The task is to find the biaxial strain in the (001) plane at which Ga4SbAsP2 (Cm) has a mean nearest-neighbour distance of 2.4179 Å, to within 0.0020 Å. The calculations use PBEsol in VASP. The available settings are -2.4, -1.2, 0, +1.2 and +2.4 %, and no others can be used for a run.

We start at -2.4 % and obtain 2.3871 Å. The value so far is too low. Since stretching a crystal usually moves its atoms apart, the next run uses -1.2 %, which gives 2.3974 Å. A straight line through the last two runs reaches the target at about +1.2 %. The nearest setting available is +1.2 %, and it gives 2.4191 Å. With this, we are within the tolerance of the target, and no further runs are needed.